This search examines 12 crystals that contain bismuth for a mean nearest-neighbour distance of 3.05 Å, with a tolerance of 0.04 Å. Each candidate is calculated individually with PBEsol, using SIESTA 5.4.2.

The mean atomic mass of each candidate is already known and is listed below.

\begin{tabular}{lr}
\hline
candidate & mean atomic mass (u) \\
\hline
BiP6 (C2/m) & 56 \\
BiSbTe2S (Cm) & 124 \\
Ga2InBi3 (P-3m1) & 147 \\
AgBiSe2 (R-3m) & 119 \\
CaZn2BiSb (Pmmm) & 100 \\
Li2AuBi (F-43m) & 105 \\
Mg6BiSbAs2 (Fmm2) & 63 \\
Sr2TaBiO6 (I4/m) & 66 \\
LiLaBi2 (P4/nmm) & 141 \\
BaBiO3 (cubic perovskite) & 79 \\
Rb5Sr2Bi3 (I4/mmm) & 123 \\
TaBiO4 (Cmmm) & 76 \\
\hline
\end{tabular}

Earlier results for crystals that contain bismuth show that those with a higher mean atomic mass mostly have a larger mean nearest-neighbour distance. This guides the choice of candidates.

The first calculation, for AgBiSe2, gives 2.85 Å.

As the result falls short of the target, the next candidate should have a higher mean atomic mass. LiLaBi2, at 141 u, is chosen and yields 3.07 Å.

Accordingly, this is the crystal sought, and the search is concluded.